Search for a target minimum direct gap among crystals of space group Pmm2

The minimum direct gap of 14 crystals of space group Pmm2 is calculated one candidate after another with LDA in VASP, until one is within 0.07 eV of 2.51 eV. Earlier calculations provide the formation energy for all candidates, as listed below.

| candidate | formation energy (eV/atom) |
|---|---|
| KLaHf2O6 | -3.7033 |
| ZrHf2GeO8 | -3.3344 |
| ZrTi2Pb3O9 | -2.7211 |
| Mg2Hg2Te2SeS | -0.6095 |
| SrTiSeO2 | -2.6145 |
| BeCdTeSe | -0.4332 |
| Zr3TiO8 | -3.7195 |
| Ba2TiSnO6 | -3.1013 |
| Mg2Cd2SeS3 | -1.0380 |
| NaLaSn2O6 | -2.4591 |
| SrTiSnPbO6 | -2.6494 |
| Zr2TiGeO8 | -3.1564 |
| Ba2HfTiO6 | -3.6908 |
| Zr2HfTiO8 | -3.7450 |

The choice was guided by earlier results for crystals of space group Pmm2, in which a higher formation energy mostly comes with a smaller minimum direct gap.

BeCdTeSe is calculated first. Its minimum direct gap is 1.01 eV.

Too low a value calls for a lower formation energy. The next candidate, NaLaSn2O6 with -2.4591 eV/atom, gives 2.43 eV.

From the last two results, a linear estimate gives roughly -2.5732 eV/atom for the formation energy. The candidate left that comes nearest is SrTiSeO2 (-2.6145 eV/atom). It gives 1.04 eV.

The result for SrTiSeO2 moved away from the target, against the rule of thumb. The formation energy therefore does not determine the result alone. Since the value is too low, the next candidate should have a lower formation energy. Zr2HfTiO8 (-3.7450 eV/atom) is chosen and gives 2.82 eV.

A straight line through the last two results puts the target at a formation energy of about -3.5481 eV/atom. Of the crystals left, Ba2HfTiO6 comes nearest, at -3.6908 eV/atom, and gives 2.49 eV.

The result matches the target of 2.51 eV, so this is the crystal sought. The search took five runs.